### A worked search through crystals of space group Immm for a given band gap

The question is which of 10 crystals of space group Immm has a band gap of 3.30 eV, within 0.10 eV. It is answered by calculating the band gap of the candidates one by one, with HSE06 in the unnamed plane-wave code. For the relaxation of the crystal structures, which was done before these calculations, PBE had been used. Each candidate has a known mean atomic mass, and these values are listed in the following table.

```
candidate	mean atomic mass (u)
Mg3Cd2O5	37.77
Zr2GeO6	39.01
Pb3Se2S	135.27
Zr2TiSe6	78.24
TaNbO5	50.55
Zr3HfO8	48.35
HfTi3O8	37.51
Li2Ag2SO	46.28
Mg3Zn2O5	28.37
Zr2TiO6	36.26
```

The choice of candidates can be guided by earlier results for crystals of space group Immm. In those, the band gap was mostly smaller when the mean atomic mass was higher.

The first candidate is Mg3Cd2O5, for which a band gap of 2.68 eV is obtained.

This result is too low, so a crystal with a lower mean atomic mass is chosen next: Zr2TiO6, whose mean atomic mass is 36.26 u. It gives 3.27 eV.

The target, 3.30 eV, is met within the tolerance, so the search ends with this crystal after two runs.